Tuning the mean nearest-neighbour distance of Mg (hcp) by adjusting the pressure

The target is a mean nearest-neighbour distance of 3.0181 Å for Mg (hcp), to within 0.0080 Å. Runs with PBE in SIESTA at different values of the pressure are used to locate it. Only the settings 0, 2, 4 and 8 GPa were available for the runs.

A first calculation at 4 GPa gives a value of 3.0816 Å. With the value too high, the choice of the next setting follows from the fact that pressure usually brings the atoms closer together. Accordingly, 8 GPa is tried next, and it yields 3.0171 Å. This lies within the tolerance, which completes the search.